Here's the question. At what biaxial strain in its plane does the film height of Nb2SeS3 (single layer) reach 3.24 Å, within 0.01 Å? We answer it with LDA calculations in VASP 6.6.1. The choices are 0, +1.2, +2.4 and +4.8 %. Those are the only settings we can run.

First run: 0 %. Result: 3.27 Å. The first run used the extreme setting. Its value came out too high. That leaves one direction. We try +2.4 % and get 3.21 Å. The straight line through the last two results reaches the target near +1.2 %. So next is +1.2 %, the closest we have. That gives 3.24 Å. Close enough to 3.24 Å. We can stop.